# The electron affinity as a selection criterion for films that contain gallium

The electron affinity is to be calculated with PBEsol in Quantum ESPRESSO, one crystal at a time, until one of 10 films that contain gallium is found with a value of 4.26 eV, within 0.05 eV. The table below summarises the band gap for each candidate, taken from earlier calculations.

| candidate | crystal structure | film | band gap (eV) |
|---|---|---|---|
| Y2Al4Ga3N9(010) | – | 14 Å, Y at the surface | 1.139 |
| Al2Ga3As2P3(100) | Imm2 | 7.8 Å | 1.051 |
| Al3Ga5In2N10(11-20) | – | 8 Å, In at the surface | 1.415 |
| GaAlN2(11-20) | P3m1 | 9.4 Å | 2.323 |
| ScAl2GaO6(10-10) | P-3m1 | 10.9 Å | 2.425 |
| Sc2Ga5In3N10(11-20) | – | 8 Å, Sc at the surface | 1.398 |
| AlGa2N3(10-10) | – | 8 Å, Al at the surface | 1.818 |
| GaIn2As2P(010) | Cm | 8.3 Å | 1.115 |
| Ga2PN(11-20) | P3m1 | 7.0 Å | 1.089 |
| GaCuSe2(110) | I-42d | 7.9 Å | 1.124 |

In earlier results for films that contain gallium, those with a larger band gap mostly had a smaller electron affinity. This trend is used to decide which candidate to try next.

GaCuSe2(110) is calculated first, and its electron affinity is 4.02 eV.

The value is too low. We move to a smaller band gap and take Ga2PN(11-20) (1.089 eV), which gives 4.25 eV.

This value satisfies the tolerance, and the search among the crystals stops with this one.